# Setting strain along [100] under uniaxial stress so that TiPtSn2S8 (P2/m) has the wanted volume per atom

Which strain along [100] under uniaxial stress gives TiPtSn2S8 (P2/m) a volume per atom of 20.109 Å³, within 0.007 Å³? Each run is a PBE+D3(BJ) calculation in GPAW 26.7.0. Calculations can be done at -2.25, -1.5, -0.75 and 0 % only.

Starting at -2.25 %, the result is 20.065 Å³.

The value so far is too low. Since stretching a crystal usually gives it more volume, the next setting is -1.5 %, which gives 20.107 Å³. That is near enough to 20.109 Å³, so the search ends after two runs.